Searching crystals that contain chromium for a wanted density

Among 12 crystals that contain chromium, the task is to find one with a density of 7.977 g/cm³, within 0.300 g/cm³. Candidates were run with PBEsol in VASP, one by one.

The mean atomic mass of every candidate is already known and is listed below.

| candidate | structure | mean atomic mass (u) |
|---|---|---|
| Hf3CrN4 | Pm-3m | 80.4 |
| TiCrN2 | P6_3/mmc | 32.0 |
| VCr2O6 | P-42_1m | 27.9 |
| HfCrRuN3 | I4mm | 62.3 |
| NdCrO3 | cubic perovskite | 48.8 |
| CuCrO2 | C2/m | 36.9 |
| CrWN2 | P6_3/mmc | 66.0 |
| CrMoCN | P3m1 | 43.5 |
| CrRuWN3 | P3m1 | 63.2 |
| TiNbCrN3 | P-3m1 | 39.1 |
| CrB4 | Pnnm | 19.0 |
| CrTlTe2 | P4/mmm | 127.9 |

Among crystals that contain chromium, a higher mean atomic mass has mostly gone with a higher density in earlier results, and the search uses this.

The search begins with CrB4, which gives 4.385 g/cm³. The result lies below the target. We therefore moved to a higher mean atomic mass and tried CrRuWN3 (63.2 u), which gives 11.148 g/cm³. The last two results, joined by a straight line, suggest a mean atomic mass of about 42.5 u. The nearest candidate still available is CrMoCN at 43.5 u. It gives 7.983 g/cm³. CrMoCN meets the target with 7.983 g/cm³, after three runs.